Which pressure gives NbC (rock salt) a volume per atom of 11.25 Å³, within 0.02 Å³? Calculations with PET-MAD-S 1.6, carried out in UPET, settle this. Calculations are available only at 0, 1.5, 3 and 4.5 GPa.

Starting at 4.5 GPa, the calculation returns 11.14 Å³. The value so far is too low. It is known that pressure lowers the volume per atom. The next run therefore uses 1.5 GPa, which gives 11.31 Å³.

Drawing a straight line through the two latest points places the target near 2.6 GPa. The run is made at 3 GPa, the nearest available setting, and gives 11.22 Å³. The neighbouring settings 1.5 GPa and 3 GPa bracket the target of 11.25 Å³. Neither result lies within the tolerance. The closer of the two is 3 GPa, with 11.22 Å³. A straight line between the two results reaches the target at about 2.5 GPa.